I wanted to find which of 16 crystals of space group P6_3/mmc has an elastic constant C12 of 26.6 GPa, within 4.0 GPa, calculating the elastic constant C12 for one candidate at a time with PET-MAD-S 1.6 in UPET. The volume per atom of each candidate is known from earlier calculations and is listed below.

```
candidate  volume per atom (Å³)
Sn                       35.574
BeInAs                   21.210
Ti2Al3C4                 10.781
BaAgAs                   27.779
LiBeSb                   19.708
CuAu2Sn3                 21.478
Ti3SiB2                  13.134
LiCuF2                    9.431
Ti2SiN                   12.403
GaMo2                    15.187
GaInSe3                  24.893
Ti3AlSi2                 17.003
Ti4SiC3                  11.634
NaCuSi                   20.468
SrPdP                    21.948
CdCuSi                   17.009
```

To choose among the candidates, I rely on earlier results for crystals of space group P6_3/mmc, which show that those with a larger volume per atom mostly have a lower elastic constant C12.

My first calculation was for Ti3SiB2. It gave 105.6 GPa. To bring the value down, I picked GaInSe3, with a larger volume per atom (24.893 Å³), and got 70.0 GPa. Since the value exceeds the target, I took BaAgAs, whose volume per atom is larger at 27.779 Å³. The result was 32.9 GPa. The result is above the target. Next came Sn, with a larger volume per atom of 35.574 Å³, which gave 28.4 GPa. For Sn I obtained 28.4 GPa, which meets the target. In total I needed four runs.